This study seeks the biaxial strain in the (0001) plane that brings the band gap of SiC (P6_3mc) to 2.335 eV, within 0.010 eV, by means of r2SCAN calculations with GPAW. In the present work, only the settings 0, +1.2, +2.4 and +3.6 % were accessible to calculation.

A first calculation is made at 0 %, giving 2.630 eV. A result that is too high at the outermost setting leaves only one direction open. The subsequent run therefore used +2.4 %, for which the value was 2.487 eV. Moving further in the same direction, a run at +3.6 % is performed, giving 2.333 eV. With this result inside the tolerance, the search is complete after three runs in total.